In this part we want to find the share of Si replaced by Mo at which the lattice parameter a of SiC (zinc blende) reaches 4.546 Å, within 0.020 Å. To answer this we ran calculations with PBE in VASP 6.6.1. The runs were limited to 0, 25, 75 and 100 %, so no other settings were available to us.

The run at 75 % comes out at 4.621 Å. The result is too high. With only one point the direction is unclear, so we checked 0 % as well: 4.379 Å. The target lies between the results at 0 % and 75 %, so we tried 25 %, which lies between them. It gives 4.503 Å. So the search ends without a match. The results for the neighbouring settings 25 % and 75 % bracket 4.546 Å, but both are outside the tolerance. We report 25 %, which is closest with 4.503 Å. A straight-line estimate between the two gives about 43 %.